We seek the pressure at which the mean nearest-neighbour distance of LaAsO4 (I4_1/amd) comes to 1.8258 Å, within 0.0020 Å. Each run is a calculation with PET-OMat-S+D3(BJ) in UPET. Only the settings 0, 4, 8, 12 and 16 GPa can be computed.

The first run, at 0 GPa, gives 1.8393 Å. The current value is too high. Since pressure usually brings the atoms closer together, the setting should move accordingly. The next run uses 4 GPa. Its value is 1.8248 Å. The tolerance is satisfied. The search therefore ends. The exact target of 1.8258 Å would lie at roughly 3.72 GPa, by interpolation between the runs.